**Which of the films with (11-20) faces reaches the wanted surface energy?**

This page follows a search among 14 films with (11-20) faces for a surface energy of 0.774 J/m², within 0.090 J/m². Each candidate gets its own PET-OMat-S calculation in UPET. The table below lists the mean nearest-neighbour distance of each candidate from earlier calculations.

```json
[
  {"candidate": "LaGaO3(11-20)", "crystal structure": "R-3c", "film": "8.4 Å", "mean nearest-neighbour distance (Å)": 2.04},
  {"candidate": "TiNiSi4(11-20)", "crystal structure": "R-3m", "film": "5.5 Å", "mean nearest-neighbour distance (Å)": 2.35},
  {"candidate": "BaTiSe3(11-20)", "crystal structure": "P3m1", "film": "9.0 Å", "mean nearest-neighbour distance (Å)": 2.60},
  {"candidate": "Cu4Ag3Pt(11-20)", "crystal structure": "R3m", "film": "4.1 Å", "mean nearest-neighbour distance (Å)": 2.58},
  {"candidate": "Ga3AsP2(11-20)", "crystal structure": "P3m1", "film": "3.9 Å", "mean nearest-neighbour distance (Å)": 2.34},
  {"candidate": "BaSnF6(11-20)", "crystal structure": "R-3", "film": "3.8 Å", "mean nearest-neighbour distance (Å)": 2.09},
  {"candidate": "AuGe2SbTe5(11-20)", "crystal structure": "P3m1", "film": "6.5 Å", "mean nearest-neighbour distance (Å)": 2.75},
  {"candidate": "Ti3NbAl2C2(11-20)", "crystal structure": "P3m1", "film": "7.7 Å", "mean nearest-neighbour distance (Å)": 2.23},
  {"candidate": "CaMg(11-20)", "crystal structure": "R-3m", "film": "3.7 Å", "mean nearest-neighbour distance (Å)": 3.35},
  {"candidate": "KLiNb2Se4(11-20)", "crystal structure": "P-3m1", "film": "5.3 Å", "mean nearest-neighbour distance (Å)": 2.65},
  {"candidate": "NbVN2(11-20)", "crystal structure": "P-6m2", "film": "7.1 Å", "mean nearest-neighbour distance (Å)": 2.02},
  {"candidate": "LiTaO3(11-20)", "crystal structure": "R-3", "film": "7.9 Å", "mean nearest-neighbour distance (Å)": 1.92},
  {"candidate": "GaAlSb2(11-20)", "crystal structure": "R3m", "film": "6.6 Å", "mean nearest-neighbour distance (Å)": 2.68},
  {"candidate": "Pb5TeS4(11-20)", "crystal structure": "R-3m", "film": "6.5 Å", "mean nearest-neighbour distance (Å)": 2.77}
]
```

Earlier results for films with (11-20) faces show that those with a larger mean nearest-neighbour distance mostly have a lower surface energy. We use this to guide the choice.

For AuGe2SbTe5(11-20), the first candidate, we get 0.251 J/m². The result is too low. Next comes BaTiSe3(11-20), whose mean nearest-neighbour distance is smaller at 2.60 Å, and it yields −0.149 J/m². Contrary to the rule of thumb, the value for BaTiSe3(11-20) lies further off, so the mean nearest-neighbour distance is not the whole story. Since the value is too low, we try BaSnF6(11-20), which has a smaller mean nearest-neighbour distance (2.09 Å). It gives 0.214 J/m². The value falls short, and LiTaO3(11-20) (mean nearest-neighbour distance 1.92 Å, which is smaller) comes next, giving 0.912 J/m². From the last two points, a straight line gave about 1.95 Å for the mean nearest-neighbour distance at the target. NbVN2(11-20), with 2.02 Å, was nearest among those left and gave 2.567 J/m². For NbVN2(11-20), the value goes the wrong way, which shows that the mean nearest-neighbour distance is not all that counts. We need a lower result, so we take LaGaO3(11-20), with a larger mean nearest-neighbour distance of 2.04 Å. The calculation gives 0.855 J/m². The search therefore ends with this crystal as the one we are looking for.